Among 8 crystals of three elements, which one reaches a minimum direct gap of 0.37 eV, within 0.08 eV? Candidates are calculated one by one with PBEsol in VASP 6.6.1. All calculations start from structures already relaxed with r2SCAN. Each candidate's mean atomic mass is already available and listed here.

| candidate | structure | mean atomic mass (u) |
|---|---|---|
| NaBF4 | Cmcm | 18.3 |
| Li2HN | R3m | 7.2 |
| Ga5InN6 | P3m1 | 45.6 |
| Cd3Se2S | I-4m2 | 87.9 |
| Pb7SeS6 | C2/m | 123.0 |
| Sc2InN3 | Immm | 41.1 |
| B2PN | R3m | 16.7 |
| CaTiO3 | I4/mcm | 27.2 |

Going by earlier results for crystals of three elements, those with a higher mean atomic mass mostly have a smaller minimum direct gap. This guides which one to try. For CaTiO3, the first candidate, the calculation gives 2.26 eV. Since the result is above the target, I picked Ga5InN6, with a higher mean atomic mass of 45.6 u, and got 0.78 eV. That is too high, so a crystal with a higher mean atomic mass comes next: Cd3Se2S, whose mean atomic mass is 87.9 u. It gives 0.56 eV. With the last result too high, Pb7SeS6 follows (mean atomic mass 123.0 u, which is higher), and it gives 0.32 eV. It falls within the tolerance, so the crystal has been found.